For VCoSi (Pnma), I look for the biaxial strain in the (100) plane that brings the mean nearest-neighbour distance to 2.3162 Å, with a tolerance of 0.0010 Å. Each run is a CHGNet 0.3.0 calculation in the chgnet package. I can only run the calculation at the following settings: -3, -2, -1 and 0 %.

I start with a run at 0 % and obtain 2.3338 Å. My result is too high at this point. Since stretching a crystal usually moves its atoms apart, the next setting should be −1 %. It gives 2.3247 Å. A straight line through the last two runs reaches the target at about −1.9 %. The nearest setting available is −2 %, which gives 2.3160 Å. The result is close enough to the target, so I end the search after three runs.